## A target formation energy among crystals with the zinc-blende structure

Using VASP 6.6.1 at the RPA@r2SCAN level, we looked for a crystal among 13 crystals with the zinc-blende structure whose formation energy is 0.357 eV/atom, within 0.030 eV/atom, one calculation at a time. Before the calculations, the structures were relaxed using r2SCAN.

The candidates with their known mean atomic mass:

```
candidate  mean atomic mass (u)
GaP                       50.35
InP                       72.90
GaSe                      74.35
BAs                       42.87
BP                        20.89
BeTe                      68.31
PtS                      113.57
GaAs                      72.32
InBi                     161.90
HfN                       96.25
BiTe                     168.29
GaSb                      95.74
GaN                       41.87
```

Going by earlier results for crystals with the zinc-blende structure, candidates with a higher mean atomic mass should mostly have a higher formation energy, so the choice is made on that basis.

1. The first candidate is BP, with a formation energy of −0.516 eV/atom.
2. Below the target, hence a higher mean atomic mass: PtS, with 113.57 u, gives 0.126 eV/atom.
3. From the last two runs, a linear estimate points to a mean atomic mass of about 146.92 u. InBi, with 161.90 u, is closest among the rest and yields 0.005 eV/atom.
4. The result for InBi moved away from the target, against the rule of thumb, so the mean atomic mass is not all that counts. The search continues. Since the value falls short, we chose BiTe, with a higher mean atomic mass of 168.29 u, and obtained 0.351 eV/atom.

This crystal matches the target of 0.357 eV/atom, and the search stops.